Search over share of Se replaced by S for a set mean nearest-neighbour distance in CdSe (zinc blende)

PBEsol calculations in SIESTA 5.4.2 are used to find the share of Se replaced by S that gives CdSe (zinc blende) a mean nearest-neighbour distance of 2.5645 Å. A result within 0.0060 Å counts as a match. Calculations can be run at 0, 25, 50, 75 and 100 % and at no other settings.

At 75 %, the first result is 2.5472 Å. Too low. A single run cannot show the direction, so 50 % is tried next. It gives 2.5646 Å.

That is within the allowed distance from 2.5645 Å. The search is complete. Interpolating between runs gives about 50.1 % for exactly 2.5645 Å.